The question addressed is which biaxial strain in the (11-20) plane gives Si3N4 (P31c) a mean nearest-neighbour distance of 1.730 Å to within 0.001 Å. The answer comes from a series of PET-OMAD-S calculations in UPET. Runs are possible only at the following settings: -1.5, -1, -0.5 and 0 %.

The search begins at -1.5 %, where the calculation gives 1.721 Å. It is known that stretching a crystal usually moves its atoms apart. With the value so far too low, the workflow continues on the side this indicates and calculates -1 %, which yields 1.725 Å. From the last two points, a linear estimate places the target at roughly -0.38 %. The run at -0.5 %, the closest setting on offer, returns 1.729 Å. The value is close enough to the target, and the workflow ends the search at this point.